# A crystal with a set formation energy among crystals that contain gallium

Among 13 crystals that contain gallium, one with a formation energy of -0.67 eV/atom, within 0.06 eV/atom, is sought. Each candidate gets a separate r2SCAN calculation in VASP. From earlier calculations, the candidates have the following mean nearest-neighbour distances:

| candidate | structure | mean nearest-neighbour distance (Å) |
|---|---|---|
| LaSc6GaN8 | C2/m | 2.16 |
| Sc5GaN6 | C2/m | 2.22 |
| GaInTeS2 | Imm2 | 2.41 |
| Ga5As3N2 | Imm2 | 2.14 |
| Ga4Cl7 | R-3m | 2.41 |
| Ga3InSb2As2 | Amm2 | 2.56 |
| LuGaO3 | Pnma | 2.02 |
| AlGa2SbAs2 | Imm2 | 2.50 |
| Al4GaCo5 | P4/mmm | 2.45 |
| Ga3In3As5P | P1 | 2.48 |
| Al5GaSb2P4 | Cm | 2.42 |
| MnCr3GaIn | P4mm | 2.47 |
| Hf3Ga2 | P4/mbm | 2.68 |

Within crystals that contain gallium, earlier results indicate that the formation energy is mostly higher where the mean nearest-neighbour distance is larger. This guides which candidate comes next.

For Sc5GaN6, the first candidate, the formation energy comes out as -1.85 eV/atom. Below the target. Next is MnCr3GaIn, whose mean nearest-neighbour distance is larger at 2.47 Å, giving 0.30 eV/atom. Since the result lies above the target, GaInTeS2 comes next, with a smaller mean nearest-neighbour distance of 2.41 Å. Its value is -0.68 eV/atom. That matches the target of -0.67 eV/atom, so this is the crystal sought. The search ends after three runs.